The aim here is to identify, among 11 point defects in crystals that contain gallium, a crystal whose substitution energy equals 0.53 eV within 0.10 eV. Candidates are calculated one after another with PET-OMat-S in UPET 0.3.1. The change in volume per atom of each candidate is known from earlier calculations and is listed below.

<table>
<tr><th>candidate</th><th>crystal structure</th><th>defect</th><th>change in volume (%)</th></tr>
<tr><td>Ga2AsP</td><td>P3m1</td><td>In-doped, cell of 36 atoms</td><td>1.3</td></tr>
<tr><td>Ga3AlN4</td><td>P3m1</td><td>Ge-doped, cell of 32 atoms</td><td>0.6</td></tr>
<tr><td>SrAlGaTe4</td><td>I222</td><td>La-doped, cell of 28 atoms</td><td>−2.1</td></tr>
<tr><td>Be4GaRe</td><td>F-43m</td><td>Ge-doped, cell of 48 atoms</td><td>0.0</td></tr>
<tr><td>AlGaIn2O6</td><td>P-6m2</td><td>Pb-doped, cell of 30 atoms</td><td>2.1</td></tr>
<tr><td>ZnAlGaO4</td><td>Imma</td><td>In-doped, cell of 28 atoms</td><td>3.7</td></tr>
<tr><td>AlGa3As2N2</td><td>P3m1</td><td>Si-doped, cell of 32 atoms</td><td>−0.9</td></tr>
<tr><td>GaInSbAs</td><td>P3m1</td><td>Pb-doped, cell of 36 atoms</td><td>2.1</td></tr>
<tr><td>AlGaO3</td><td>C2/m</td><td>In-doped, cell of 30 atoms</td><td>3.5</td></tr>
<tr><td>Al2Ga2SbAs3</td><td>Pmm2</td><td>Te-doped, cell of 32 atoms</td><td>0.4</td></tr>
<tr><td>AlGaSbP</td><td>R3m</td><td>Sn-doped, cell of 28 atoms</td><td>1.9</td></tr>
</table>

The choice is guided by a trend in earlier results for point defects in crystals that contain gallium: those with a larger change in volume per atom mostly show a higher substitution energy. The first candidate is Pb-doped AlGaIn2O6, for which the substitution energy comes out as 2.43 eV. Being too high, this value points to a crystal with a smaller change in volume per atom. Ge-doped Be4GaRe, with 0.0 %, is calculated next and gives 0.19 eV. A straight line through the last two results places the target at a change in volume per atom of about 0.3 %. Of the remaining candidates, Te-doped Al2Ga2SbAs3 comes closest, with 0.4 %, and gives −0.29 eV. The result for Te-doped Al2Ga2SbAs3 has moved away from the target, contrary to the rule of thumb, which indicates that the change in volume per atom is not the only factor involved. The search nonetheless continues. Being too low, this value points to a crystal with a larger change in volume per atom. In-doped Ga2AsP, with 1.3 %, is calculated next and gives 0.47 eV. This crystal is therefore the one sought, and the search ends.